Target: a minimum direct gap of 1.68 eV for MgBe3Ge4P8 (C2), within 0.03 eV. The setting varied is biaxial strain in the (001) plane, and the minimum direct gap is calculated with HSE06 using VASP. Only the following settings can be checked: -2.25, -1.5, -0.75 and 0 %.

The first run, at -1.5 %, gives 1.62 eV.
Since the value is too low and the direction is not yet known, a second run was made at -2.25 %. It gives 1.46 eV.
Since the last step moved away from the target, the next run is at -0.75 %, on the opposite side. Result: 1.76 eV.
The search ends without a match. The target of 1.68 eV lies between the results for -1.5 % and -0.75 %, two neighbouring settings, but neither is within tolerance. The closest is -1.5 %, with 1.62 eV. A straight line between the two results reaches the target at about -1.18 %.